Finding the strain along [0001] under uniaxial stress at which Zr2HfNb2N5 (R3m) reaches a target uniaxial stress

Calculations with MACE-MPA-0 in MACE are used to determine the strain along [0001] under uniaxial stress at which the uniaxial stress of Zr2HfNb2N5 (R3m) equals 2.3 GPa, within a tolerance of 0.2 GPa. Runs are available at -1, -0.5, +0.5 and +1 % and at no other settings.

The run at -1 % serves as a starting point and gives -2.3 GPa. Because the current value is too low and more stretching needs more tensile stress, the setting is moved accordingly. The run at -0.5 % gives -1.1 GPa.

From the last two runs, a linear estimate gives about +0.92 %. The next run is made at +1 %, the setting closest to it, with the result 2.2 GPa. With this value the target of 2.3 GPa is met within the tolerance, and the search is finished.